Aim: to find the pressure at which the volume per atom of TaO2 (P4_2/mnm) reaches 11.550 Å³, within 0.020 Å³. Method: MACE-MPA-0 calculations in MACE. The protocol allows calculations at 0, 3, 6 and 9 GPa and at no intermediate or further settings.

The first run is made at 0 GPa and gives 11.952 Å³.

The current result is too high. It is known that pressure lowers the volume per atom, so the search moves to 6 GPa, where the value is 11.681 Å³.

On a linear estimate the target lies at about 8.9 GPa. Of the settings available, 9 GPa is nearest. It gives 11.561 Å³.

The result agrees with the target of 11.550 Å³ to within the tolerance, so the search is complete after three runs.

For reference, the complete set of runs is given below in the order of execution.

| pressure (GPa) | volume per atom (Å³) |
|---|---|
| 0 | 11.952 |
| 6 | 11.681 |
| 9 | 11.561 |